We searched 11 crystals that contain silicon for a density of 4.704 g/cm³ (tolerance 0.200 g/cm³), calculating one candidate after another with PBE in the unnamed plane-wave code.

The table lists the known mean atomic mass of every candidate.

```
candidate     structure  mean atomic mass (u)
Si5Se            P6/mmm                 36.57
NiSi3            I4/mmm                 35.74
SiGeO4         P4_2/mnm                 27.45
Ni3Mo2Si           Cmmm                 66.01
AlSi2N             P3m1                 24.29
Mo3Si4           I4/mmm                 57.17
Sc4Si             Pm-3m                 41.58
Si2F3             Pm-3m                 22.63
Si3Ge2            P-6m2                 45.90
Hg2Si      antifluorite                143.09
Si5F             P6/mmm                 26.57
```

The choice is guided by earlier results for crystals that contain silicon: in these, a higher mean atomic mass usually comes with a higher density.

The first candidate is AlSi2N, with a density of 2.613 g/cm³.

Too low. A higher mean atomic mass should help, so Mo3Si4 (57.17 u) comes next, giving 6.829 g/cm³.

The last two results, taken on a straight line, point to a mean atomic mass near 40.60 u. Next is Sc4Si, closest at 41.58 u. It gives 2.819 g/cm³.

A linear estimate from the last two points suggests a mean atomic mass near 48.91 u. The closest remaining candidate is Si3Ge2, at 45.90 u, giving 4.608 g/cm³.

Si3Ge2 gives 4.608 g/cm³, close enough to 4.704 g/cm³.